I want the strain along [1-100] under uniaxial stress at which YB2 (P6/mmm) has a volume per atom of 11.74 Å³, to within 0.01 Å³. The runs are PBEsol calculations in GPAW. Runs are possible at -1.5, -0.75, 0, +0.75 and +1.5 % only, so I have to work with those points.

The first setting I try is 0 %. Result: 11.80 Å³.

Stretching a crystal usually gives it more volume. With the current value too high, that points me to -0.75 %, and the run there gives 11.74 Å³.

Close enough to 11.74 Å³. I stop the search after two runs.